The task is to find the biaxial strain in the (111) plane that gives AlNi (CsCl type) a density of 5.95 g/cm³. The result may differ from the target by 0.01 g/cm³. Each run uses PBE in CP2K. Calculations are available only at -1.6, -0.8, 0, +0.8 and +1.6 %.

The search starts at 0 %. The result is 5.88 g/cm³. At this point the value is too low. The relevant fact is that stretching a crystal usually lowers its density. This points to −0.8 % as the next setting. The run gives 5.95 g/cm³. This value, 5.95 g/cm³ at −0.8 %, lies within the tolerance. The search ends here after two runs.